The biaxial strain in the (100) plane is sought at which the volume per atom of Hf2SiSnO8 (I-4m2) comes to 12.58 Å³, to within 0.03 Å³. Runs use PBEsol with the unnamed plane-wave code. The answer is limited to the computed settings, which are 0, +1.5, +3 and +4.5 %.

The search begins at 0 % with a result of 11.92 Å³.

The value so far is too low. Since stretching a crystal usually gives it more volume, the next run uses +3 %, which gives 12.34 Å³.

A linear estimate through the last two points gives about +4.7 %, so the next run is at +4.5 %. It yields 12.58 Å³.

This is within the tolerance of the target, and the search ends after three runs.